Among 10 films with (110) faces, the aim was to find one with an electron affinity of 1.76 eV within 0.08 eV. The electron affinity was calculated for one candidate at a time with HSE06@PBE in GPAW 26.7.0. These calculations were performed on structures previously relaxed with PBE.

Earlier calculations had given the band gap of every candidate. These values are collected in the following table.

```
candidate     crystal structure              film  band gap (eV)
CdTe(110)           zinc blende             7.0 Å            2.1
Al2O3(110)                 C2/m             5.7 Å            5.7
Y2Si2O7(110)               C2/m            10.8 Å            5.9
MgGeP2(110)               I-42d             8.2 Å            1.8
CsI(110)              rock salt            13.9 Å            4.3
SiC(110)            zinc blende  12.3 Å, H-capped            2.8
AgInTe2(110)              I-42d             4.6 Å            2.2
AlN(110)            zinc blende             9.3 Å            3.8
SnPbTe2(110)             P4/mmm            19.4 Å            1.0
SiGe(110)           zinc blende   6.0 Å, H-capped            2.2
```

For films with (110) faces, previous results indicated that a larger band gap was mostly accompanied by a smaller electron affinity. This trend was used to choose the next candidate. The first candidate was CdTe(110), for which the electron affinity came out as 3.61 eV. The result was too high, so a crystal with a larger band gap was chosen next: Y2Si2O7(110), with a band gap of 5.9 eV. It gave 1.77 eV. This value agreed with the target of 1.76 eV within the tolerance, and the crystal was taken as the one sought.